The aim of this search is an effective electron mass of 0.05 mₑ within 0.01 mₑ among 10 crystals of four elements. The effective electron mass of each candidate was calculated individually with LDA in CP2K. The crystal structures had been relaxed with r2SCAN before these calculations. For reference, the candidates and their minimum direct gap, known from earlier calculations, are:

<table>
<tr><th>candidate</th><th>structure</th><th>minimum direct gap (eV)</th></tr>
<tr><td>Mg3Zn3Cd2O8</td><td>Cm</td><td>0.540</td></tr>
<tr><td>ScGaIn2N4</td><td>C2/m</td><td>1.191</td></tr>
<tr><td>ZrSnPb2O6</td><td>Amm2</td><td>2.083</td></tr>
<tr><td>AlGaIn2N4</td><td>Pm</td><td>0.692</td></tr>
<tr><td>Zn2AlGa3O8</td><td>R-3m</td><td>2.916</td></tr>
<tr><td>Zn2Cd4Se5S</td><td>P3m1</td><td>0.395</td></tr>
<tr><td>Al2Ga2InN5</td><td>Imm2</td><td>1.543</td></tr>
<tr><td>Zn6TeSe3S2</td><td>Pm</td><td>0.760</td></tr>
<tr><td>YScGaN3</td><td>Imm2</td><td>1.483</td></tr>
<tr><td>Zn3CdTe2Se2</td><td>Pm</td><td>0.435</td></tr>
</table>

I picked the next candidate using a trend seen in earlier results for crystals of four elements, where those with a larger minimum direct gap mostly also have a larger effective electron mass.

The effective electron mass of ScGaIn2N4, the first candidate, is 0.13 mₑ. To bring the result down, I turned to AlGaIn2N4, which has a smaller minimum direct gap of 0.692 eV. Its result is 0.11 mₑ. Since the result exceeds the target, the next candidate has a smaller minimum direct gap. I took Zn2Cd4Se5S (0.395 eV) and obtained 0.05 mₑ. That is within the tolerance of the target, and I stopped the search at this crystal.